At which pressure does the density of Rb2HgF4 (I4/mmm) reach 5.379 g/cm³, within 0.010 g/cm³? Calculations with PET-OMAD-S in UPET 0.3.1 answer this. We can compute the crystal only at 0, 0.5, 1, 1.5 and 2 GPa.

The first run, at 0 GPa, gives 5.173 g/cm³.

The current value is too low. It is known that pressure raises the density, so the search shifts to 0.5 GPa and finds 5.245 g/cm³.

Drawing a straight line through the two latest points puts the target near 1.43 GPa. At 1.5 GPa, the nearest setting we can use, the value is 5.377 g/cm³.

This one is within the tolerance, and the search finishes.